The task: find the biaxial strain in the (0001) plane at which AlGaIn2O6 (P-6m2) has a volume per atom of 10.477 Å³, give or take 0.030 Å³. Each trial is an LDA calculation run in GPAW. Only the settings -4.5, -3, -1.5 and 0 % are open to us, so we work with these.

Run one is at 0 % and yields 11.036 Å³. The current value is too high, and stretching a crystal usually gives it more volume. Both together point to -1.5 % as the next setting. Running it gives 10.851 Å³. From the last two results, a straight line suggests about -4.5 %. So we try -4.5 %, the nearest available setting. The result is 10.461 Å³. That is within the tolerance of the target, so no further runs are needed.